The aim was to find the pressure for which the lattice parameter a of LiF (rock salt) equals 4.006 Å to within 0.010 Å. To this end, PET-OMAD-S calculations were run with UPET. Only the settings 0, 5, 10, 15 and 20 GPa can be used for the runs.

A first calculation was made at 10 GPa, yielding 3.859 Å. So far the result is too low. It is known that pressure usually shortens the lattice parameters. Accordingly, 5 GPa is chosen as the next setting, and 3.924 Å is obtained. According to a straight line through the last two runs, the target lies at about -1.3 GPa. The closest setting available, 0 GPa, gave 4.002 Å. The target of 4.006 Å is thus met within the tolerance, and the search is ended after three runs.